The question: which of 13 crystals that contain silicon has an effective electron mass of 0.471 mₑ, within 0.010 mₑ? The effective electron mass is calculated with PBEsol in GPAW 26.7.0, for one candidate at a time. Earlier calculations give the minimum direct gap of each candidate. They are listed below.

| candidate | structure | minimum direct gap (eV) |
|---|---|---|
| SiGe3O8 | R-3 | 1.61 |
| HfSi2SnO8 | I-4 | 3.02 |
| SiGeSnSe6 | P2 | 0.32 |
| SiCO4 | I4_1md | 4.81 |
| Si2CO6 | C2 | 6.34 |
| K2CdSiS4 | I-42m | 2.18 |
| Zr3Si3N8 | R3 | 2.42 |
| Si7GeC8 | P3m1 | 3.23 |
| SiGeP2O | P2_1 | 1.15 |
| Mg2SiSnO6 | R3 | 3.62 |
| Si2GeSnO8 | P2/m | 2.43 |
| SiGe | zinc blende | 1.58 |
| Zn4SiGeO8 | P3m1 | 1.91 |

Earlier work on crystals that contain silicon helps here. In those crystals, the effective electron mass mostly rises as the minimum direct gap rises. So we pick candidates accordingly.

Our first choice is SiGe. The calculation gives 0.266 mₑ. Too low. The next candidate should have a larger minimum direct gap. We take Si7GeC8 (3.23 eV), which gives 0.354 mₑ. The last two results, joined by a straight line, point to a minimum direct gap of roughly 5.42 eV. Next: SiCO4 (4.81 eV), result 0.470 mₑ. That matches 0.471 mₑ. The search ends after three runs.